### Screening of crystals of space group Pmm2 for a wanted minimum direct gap

Which of 11 crystals of space group Pmm2 has a minimum direct gap of 2.41 eV, within 0.10 eV, is determined with LDA in GPAW, the minimum direct gap being calculated for one candidate at a time.

Values of the formation energy, obtained in earlier calculations, are given for each candidate in the following table.

| candidate | formation energy (eV/atom) |
|---|---|
| SrZr2PbO6 | −3.232 |
| ZnCdTeSe | −0.465 |
| Zr2TiSiO8 | −3.291 |
| Ba2ZrTiO6 | −3.572 |
| ZrTiI2N2 | −1.665 |
| AlGaSbAs | −0.238 |
| LaNbPb2O6 | −2.456 |
| Al3InSbP3 | −0.362 |
| Zr3TiO8 | −3.703 |
| Mg2TiSnO6 | −2.542 |
| Zr3GeO8 | −3.304 |

It is known from earlier results for crystals of space group Pmm2 that the minimum direct gap is mostly smaller when the formation energy is higher. The search is directed accordingly.

The first candidate is Al3InSbP3, for which a minimum direct gap of 0.90 eV is obtained. This is too low, so a crystal with a lower formation energy is taken next: LaNbPb2O6, with −2.456 eV/atom. It gives 1.90 eV. With a straight line through the last two results, the target is placed at a formation energy of about −3.524 eV/atom. Of the candidates left, Ba2ZrTiO6 is nearest, at −3.572 eV/atom, and the result is 2.63 eV. A formation energy of about −3.236 eV/atom is estimated for the target by a straight line through the last two points. SrZr2PbO6, with −3.232 eV/atom, comes nearest and yields 3.51 eV. The result for SrZr2PbO6 moved away from the target, against the rule of thumb, so the formation energy is not all that counts. The search is continued. Since the target has been exceeded, Mg2TiSnO6 is chosen for its higher formation energy of −2.542 eV/atom, and it gives 2.41 eV. This crystal matches the target of 2.41 eV, and the search is stopped.